## Searching among crystals that contain indium for a chosen band gap

The question is which of 8 crystals that contain indium has a band gap of 1.21 eV, to within 0.05 eV. Candidates are calculated one after the other with PBE in VASP. Before these calculations, all structures had been relaxed with PBEsol.

For each candidate the mean atomic mass is known in advance, as listed below.

```
candidate	mean atomic mass (u)
Al2InP3 (P3m1)	44
AlInIr4B4 (C2/m)	95
InPbTe2 (P4/mmm)	144
Sc2InBN4 (R-3m)	34
AlIn2As2P (Imm2)	73
VIn2CS (P-6m2)	65
Ti6AlInC2 (Pmma)	45
AlInSe3 (R-3)	76
```

Earlier results for crystals that contain indium show that the mean atomic mass and the band gap mostly move in opposite directions. This trend guides the choice of candidates.

The search starts with VIn2CS, which gives 0.00 eV. The value falls short of the target, so the search moves to a lower mean atomic mass. The next candidate, Sc2InBN4, has 34 u. It yields 1.24 eV. It meets the target of 1.21 eV within the tolerance. The search ends after two runs.